# GaAlSb2 (P-4m2) and the strain along [110] under uniaxial stress needed for a target volume per atom

At which strain along [110] under uniaxial stress does the volume per atom of GaAlSb2 (P-4m2) reach 30.275 Å³, within 0.020 Å³? Calculations with PET-OMat-S in UPET answer this. We can compute the crystal only at 0, +1, +2 and +3 %.

We start at 0 % and obtain 30.142 Å³. The current value is too low. It is known that stretching a crystal usually gives it more volume, so the search shifts to +1 % and finds 30.266 Å³. That is within the tolerance, so the search stops here.